## A target band gap among crystals that contain scandium

The aim is to find, among 11 crystals that contain scandium, one whose band gap comes to 1.25 eV, within 0.07 eV. I ran PBEsol in CP2K for one candidate at a time. Each candidate's volume per atom is known from earlier calculations and is given in the following table.

```
candidate  structure  volume per atom (Å³)
ScBiO3          P3m1                13.559
CaScGeH        P-6m2                19.159
ScAlCu2O4       C2/m                11.396
Sc2HfPbO6     P4/mmm                12.460
ScAlN2         P-3m1                 9.821
ScZnInC2       P-4m2                15.167
ScInCu2O4      P-31m                13.344
MgSc4P4O       P-43m                18.683
LuScV2O8       I-4m2                12.175
ScGa2InS6      P-3m1                20.793
Sr2ScTaO6     P4/mmm                13.160
```

For crystals that contain scandium, the earlier data suggest a pattern: the volume per atom and the band gap mostly move in opposite directions. So when I needed a smaller band gap, I looked at candidates with a larger volume per atom.

I calculated LuScV2O8 first. The result was 2.69 eV.

The result was above the target, so the next run was MgSc4P4O, with its larger volume per atom of 18.683 Å³. It gave 0.00 eV.

Following a straight line through the last two results leads to a volume per atom of about 15.659 Å³. I ran ScZnInC2, the nearest remaining candidate at 15.167 Å³, and obtained 0.27 eV.

To bring the value up, I turned to a crystal with a smaller volume per atom. That was Sr2ScTaO6, at 13.160 Å³, which gave 1.30 eV.

This crystal is the one I was looking for, so the search ends here.